This search looks for the biaxial strain in the (001) plane that brings the density of states near the Fermi level of Nb2AlCu (Pmmm) to 0.628 states/eV per atom, with a tolerance of 0.008 states/eV per atom, using r2SCAN calculations run in VASP. We were able to run the calculations at -1, 0, +1 and +2 %, and at no other settings.

A first calculation at 0 % gives a value of 0.562 states/eV per atom.

The first value is too low. A run at +1 % is needed to establish the direction, and it gives 0.604 states/eV per atom.

Based on a linear estimate through the last two runs, the target should lie at about +1.6 %. At +2 %, the nearest available setting, the result is 0.644 states/eV per atom.

The search ends without a setting inside the tolerance. The target of 0.628 states/eV per atom falls between the results for +1 % and +2 %, which are adjacent among the available settings, yet both miss it. +2 % comes closest, with 0.644 states/eV per atom. Interpolating linearly between the two gives an estimate of about +1.6 %.